The biaxial strain in the (0001) plane required for the mean nearest-neighbour distance of MgZnSeS (P3m1) to reach 2.463 Å, within a tolerance of 0.003 Å, is located by a series of PBE runs in VASP 6.6.1. The accessible settings were limited to -1.5, 0, +1.5 and +3 %, and no intermediate values were considered.

An initial run at 0 % yields 2.454 Å.

The value obtained so far was too low. Since stretching a crystal usually moves its atoms apart, the search was moved to +3 %, where 2.477 Å was obtained.

A linear estimate from the last two runs places the target near +1.2 %, so the closest available setting, +1.5 %, is used next and yields 2.468 Å.

No setting meets the tolerance. The neighbouring settings 0 % and +1.5 % give results either side of the target of 2.463 Å, but neither lies close enough. The nearer is +1.5 %, with 2.468 Å, and a straight line between the two results reaches 2.463 Å at about +1.0 %.